# Finding a crystal with a target mean nearest-neighbour distance among crystals of space group P-6 that contain nitrogen

The question here is which of 17 crystals of space group P-6 that contain nitrogen has a mean nearest-neighbour distance of 1.901 Å, within 0.020 Å. The mean nearest-neighbour distance was calculated with PET-MAD-S 1.6 in UPET 0.3.1, for one candidate at a time.

The table below lists the mean atomic mass of each candidate, which is already known.

| candidate | mean atomic mass (u) |
|---|---|
| HfWN2 | 97.59 |
| Ge3Sn3P2N6 | 51.43 |
| TaNbVN3 | 61.14 |
| V3B3N8 | 21.24 |
| Ta5VN6 | 86.64 |
| Ge3Sn3P6N2 | 56.28 |
| TaNb2V3N6 | 50.30 |
| Ta2NbN3 | 82.80 |
| Ge3Sn3N8 | 49.01 |
| Si3Ge3N8 | 29.59 |
| NbVN2 | 42.97 |
| Ge3Sn3P5N3 | 55.07 |
| Zr3Si3N8 | 33.57 |
| ZrTaN2 | 75.05 |
| TaVN2 | 64.98 |
| Ta2NbV3N6 | 57.64 |
| TaRuN2 | 77.51 |

For crystals of space group P-6 that contain nitrogen, earlier results indicate that the mean nearest-neighbour distance is mostly larger where the mean atomic mass is higher. The choice of candidates follows this trend. The search begins with Ta2NbV3N6. Its mean nearest-neighbour distance is 1.971 Å. The value lies above the target. A crystal with a lower mean atomic mass is therefore next: Ge3Sn3N8, whose mean atomic mass is 49.01 u. It gives 1.896 Å. This crystal therefore meets the requirement, and no further candidates need to be calculated.